The aim is the biaxial strain in the (001) plane at which CuSn4 (Ccce) has a strain normal to the plane of -0.80 %, to within 0.20 %. Calculations use PBE in VASP 6.6.1. The available settings are -2, -1, +1 and +2 %. No other setting can be run.

A first run at -2 % yields 2.03 %.

It is known that a crystal that is stretched in a plane usually gets thinner across it. Because the current value is too high, the next run used +1 % and obtained -0.70 %. This is within the tolerance. The search is complete after two runs.